For AlN (single layer), the aim was to find the strain along a shortest lattice vector under uniaxial stress at which the band gap reaches 6.081 eV, to within 0.007 eV. The calculations were made with GLLB-SC in GPAW 26.7.0. The calculations used crystal structures that had previously been relaxed with PBEsol. The calculations can only be carried out at -1.6, -0.8, 0, +0.8 and +1.6 %, so the answer is limited to these settings.

The starting point was 0 %, where the result was 6.119 eV.

This value is too high. As one run does not show which way to go, I tried +0.8 % next, which gave 6.080 eV. With this result the target is met within the tolerance, after two runs.